Target: maximum zone-centre phonon frequency without LO shift of CdZnS2 (R3m) equal to 448 cm⁻¹ (tolerance 1 cm⁻¹). Varied: biaxial strain in the (10-10) plane. Method: Stillinger-Weber, LAMMPS. Calculations are available only at -1.5, -1, -0.5 and 0 %.

The first run, at -0.5 %, gives 453 cm⁻¹. The value is above the target, and the direction of change is not yet known. A second run at -1 % gives 458 cm⁻¹. Fitting a straight line to the last two results puts the target near 0.00 %. The run at 0 %, the closest available setting, gives 448 cm⁻¹. That lies within the tolerance, so no further runs are made.